### Adjusting the biaxial strain in the (0001) plane to obtain a given maximum zone-centre phonon frequency without LO shift in TiSiC2 (P3m1)

I looked for the biaxial strain in the (0001) plane at which the maximum zone-centre phonon frequency without LO shift of TiSiC2 (P3m1) reaches 800.8 cm⁻¹, within 1.0 cm⁻¹, by calculating it with PBE in VASP. Only 0, +1.2, +2.4 and +3.6 % can be used as settings.

Starting at 0 %, I obtain 815.6 cm⁻¹. First run: an extreme setting, and the value is too high. There is nothing further out in that direction, so the search moves the other way. +2.4 % gives 800.1 cm⁻¹. The value is within the tolerance, so the search was complete after two runs. Interpolated between the calculated points, the setting for exactly 800.8 cm⁻¹ is roughly +2.29 %.